### Finding the biaxial strain in the (0001) plane at which AlCuO2 (R-3m) reaches a set mean nearest-neighbour distance

Question: which biaxial strain in the (0001) plane gives AlCuO2 (R-3m) a mean nearest-neighbour distance of 1.850 Å, within 0.001 Å? It is answered by runs with rigid-ion Morse in LAMMPS 22 Jul 2025. Runs can be done only at -2.4, -1.2, 0, +1.2 and +2.4 %.

Starting at +2.4 %, the result is 1.867 Å. Next step: 0 %, chosen because the value is too high and stretching a crystal usually moves its atoms apart. This run gives 1.859 Å.

Next comes −2.4 %, the available setting nearest to −2.7 %, where a straight line through the last two runs reaches the target. It gives 1.850 Å. That result is close enough to the target of 1.850 Å, and the search stops after three runs.